Target: density of CdCN2 (R-3m) equal to 5.171 g/cm³, tolerance 0.040 g/cm³. Variable: pressure. Method: PBEsol. Program: Quantum ESPRESSO. Runs are available only at the following settings: 0, 5, 10 and 20 GPa.

Starting at 0 GPa, the result is 4.832 g/cm³. The current result is too low. It is known that pressure raises the density. Accordingly, 10 GPa is chosen next. Result: 5.294 g/cm³. From a linear estimate the target lies at about 7.3 GPa. At 5 GPa, the nearest available setting, the value is 5.079 g/cm³. Result of the search: no suitable setting. The target value 5.171 g/cm³ lies between the results for the neighbouring settings 5 GPa and 10 GPa. Of these, 5 GPa is closer, at 5.079 g/cm³. Interpolating linearly between them places the target near 7.1 GPa.

Runs, in chronological order:

```
pressure (GPa),density (g/cm³)
0,4.832
10,5.294
5,5.079
```